We look for the pressure that brings the volume per atom of Al2Ga2Se3S (P3m1) to 20.9 Å³, allowing a deviation of 0.1 Å³. The runs are PBE+D3(BJ) calculations carried out in ABINIT 10.8.3. Here the available settings are 0, 1.5, 3 and 6 GPa, and results exist for no others.

At 3 GPa, the first run gives a value of 22.0 Å³. The result up to now is too high. It is known that pressure lowers the volume per atom, so the setting should be changed in that sense, and we therefore try 6 GPa, obtaining 20.9 Å³. Since this lies within the tolerance of the target value, we stop here, having made two runs in total.